### Locating the pressure at which SnO2 (rutile) attains a prescribed band gap

The question here is at which pressure the band gap of SnO2 (rutile) reaches 3.5 eV, within 0.1 eV, and calculations with HSE06@PBE in GPAW 26.7.0 are used to answer it. Before these calculations were made, the structures had been relaxed with a different method, PBEsol. It should be kept in mind that the available settings are restricted to 0, 5, 10 and 15 GPa, and no calculation can be performed between or beyond them.

Starting at 0 GPa, one obtains 2.7 eV. The search began at an end of the available settings, where the result proved too low. With every remaining option on the opposite side, the natural next step was 10 GPa, and it produced 3.3 eV. A linear estimate from the last two results places the target at about 13.3 GPa, so the next run is made at 15 GPa, the closest setting available, and gives 3.5 eV. The value is within the tolerance, so the search stops at this point.